To find the shear strain between [001] and [110] that brings the maximum zone-centre phonon frequency without LO shift of Cu2O (Pn-3m) to 638.4 cm⁻¹ within 0.8 cm⁻¹, runs with PET-OMat-S in UPET are made at several settings. Runs could be performed at 0, +2.25, +4.5 and +6.75 % and at no other settings.

At +2.25 %, the first run yields 621.1 cm⁻¹. Since the value is too low and a single run gives no direction, a second one follows at 0 %, yielding 618.1 cm⁻¹.

The last step went the wrong way, so the next run is at +6.75 %, on the other side. It gives 638.1 cm⁻¹. That result is within the tolerance, and no further runs were needed.